At which thickness of a film with (11-20) faces does the ionisation energy of NaLaSeO (R3m) reach 3.76 eV, within 0.05 eV? Calculations with PBE+D3 in SIESTA are used to find out. The crystal structures were relaxed beforehand with PBE. No setting other than 4, 8, 12 and 16 Å is available for a run.

Run one is made at 16 Å and gives 3.59 eV.

A value too low at the extreme setting leaves settings on one side only. Of these, 12 Å comes next. Its result is 3.77 eV. This meets the tolerance. The search is complete.